Suppose we need a crystal with a shear modulus of 61 GPa, within 1 GPa, and we have 12 crystals of space group C2/m that contain phosphorus to choose from. The shear modulus is calculated with SevenNet-l3i5 in SevenNet, one candidate at a time.

The volume per atom of each candidate is already known from earlier calculations, and the table below lists it.

```
candidate    volume per atom (Å³)
Ba4Co2P3Cl3                  28.7
Sb4PClO4                     17.8
Ba4Mg2P3Cl3                  31.7
Lu3In2P5                     21.2
MoP2                         14.9
Sc5Al2P7                     18.1
In4PClO4                     18.4
Sc4PClO4                     16.5
Y4PClO4                      17.5
Bi4PClO4                     19.5
Ca4TaPS8                     22.5
CdAuP3                       20.6
```

Earlier results for crystals of space group C2/m that contain phosphorus show that those with a larger volume per atom mostly have a lower shear modulus, and we can use this to guide our choice. Our first choice is Ba4Mg2P3Cl3. Its shear modulus turns out to be 11 GPa. This is too low, so we next try a crystal with a smaller volume per atom: MoP2, whose volume per atom is 14.9 Å³. It gives 61 GPa. Since this result falls within the tolerance, we have found the crystal that matches 61 GPa, after two runs.